# The maximum zone-centre phonon frequency without LO shift of crystals of 5 elements and the search for a set value

The search covers 9 crystals of 5 elements. Target: a maximum zone-centre phonon frequency without LO shift of 675 cm⁻¹, within 20 cm⁻¹. Each run is one PET-OMat-S calculation in UPET for one candidate. We already know the mean nearest-neighbour distance of every candidate from earlier calculations. Here they are.

| candidate | mean nearest-neighbour distance (Å) |
|---|---|
| GaIn3Sb2AsP (Pm) | 2.600 |
| Zn2Hg6Te6SeS (R3m) | 2.649 |
| Ba4Y2ScSbSe10 (Cm) | 2.873 |
| TiTa2Nb2WN6 (P-6) | 2.074 |
| Y2Re4GeSnC2 (Amm2) | 2.243 |
| In5BSbAs4P (Pm) | 2.485 |
| Ni2PtIrSi2Ge2 (Pm) | 2.372 |
| MnCuAgSiTe4 (I-4) | 2.627 |
| InGeSnSb3Te8 (Pm) | 2.970 |

Earlier results for crystals of 5 elements show that a larger mean nearest-neighbour distance mostly goes with a lower maximum zone-centre phonon frequency without LO shift. This guides the choice. We start with InGeSnSb3Te8. The result is 150 cm⁻¹. Since the result is too low, we choose a crystal with a smaller mean nearest-neighbour distance. This is Ni2PtIrSi2Ge2, at 2.372 Å. Its result is 374 cm⁻¹. This is too low. So the next crystal should have a smaller mean nearest-neighbour distance. We take TiTa2Nb2WN6, with mean nearest-neighbour distance 2.074 Å. It gives 663 cm⁻¹. The result is within the tolerance of the target. We have found the crystal.